I wanted to find, among 11 crystals that contain tellurium, one with a density of 6.179 g/cm³ give or take 0.100 g/cm³. Each candidate was calculated in turn with MACE-MPA-0 in MACE.

The table below gives the known mean atomic mass of each candidate.

<table>
<tr><th>candidate</th><th>mean atomic mass (u)</th></tr>
<tr><td>Mg6Te5Se (P3m1)</td><td>71.90</td></tr>
<tr><td>MgCdTe2 (P-3m1)</td><td>97.98</td></tr>
<tr><td>PtBiTe (P2_13)</td><td>177.22</td></tr>
<tr><td>TiTe2 (Pa-3)</td><td>101.02</td></tr>
<tr><td>MgHgTe2 (P6_3mc)</td><td>120.02</td></tr>
<tr><td>Hg2TeSe (P-4m2)</td><td>151.94</td></tr>
<tr><td>InPbBiTe4 (I-4m2)</td><td>148.77</td></tr>
<tr><td>SnTe2 (Fd-3m)</td><td>124.64</td></tr>
<tr><td>Mg2HgTe2Se (I-4m2)</td><td>97.23</td></tr>
<tr><td>Fe5CoTe6 (P-3m1)</td><td>91.98</td></tr>
<tr><td>WTeO6 (P4mm)</td><td>50.93</td></tr>
</table>

I chose the next candidate using a trend from earlier results: for crystals that contain tellurium, a higher mean atomic mass mostly means a higher density. I began with InPbBiTe4. Its density comes out at 6.824 g/cm³. Since the value is too high, the next choice is SnTe2, whose mean atomic mass is lower at 124.64 u. The result is 6.096 g/cm³. So this is the crystal I was looking for.